Exercise: setting the mean nearest-neighbour distance of MgZnO2 (P-4m2) by changing the share of Zn replaced by Hg

In this exercise, we look for the share of Zn replaced by Hg at which MgZnO2 (P-4m2) has a mean nearest-neighbour distance of 2.0389 Å, to within 0.0040 Å. The calculations use MACE-MPA-0 in MACE. The available runs cover 0, 33.3, 66.7 and 100 %, and no other settings.

The first run, at 0 %, gives 1.9911 Å. With 33.3 %, the next run gives 2.0166 Å. This is the only direction left, because the first run used the last setting at one end of the range and its value was too low.

Drawing a straight line through the last two results, we expect the target at about 62 %. We run at the closest available setting, 66.7 %, and get 2.0417 Å. We are within the tolerance now, so the search stops here after three runs.